# The mean nearest-neighbour distance of RuOsAs4 (P2/m) as a function of strain along [001] under uniaxial stress

This exercise finds the strain along [001] under uniaxial stress giving RuOsAs4 (P2/m) a mean nearest-neighbour distance of 2.4713 Å, within 0.0020 Å. All runs are PET-MAD-S 1.6 calculations in UPET. Only the settings -1.5, -0.75, 0, +0.75 and +1.5 % are available for runs.

Starting at 0 % gives 2.4589 Å. So far the result is too low. We know that stretching a crystal usually moves its atoms apart. This points to +1.5 % as the next setting, which gives 2.4824 Å. From the last two runs, a linear estimate gives roughly +0.79 %. The nearest setting is +0.75 %, with a result of 2.4706 Å. The result lies within the tolerance, and the target of 2.4713 Å is met after three runs.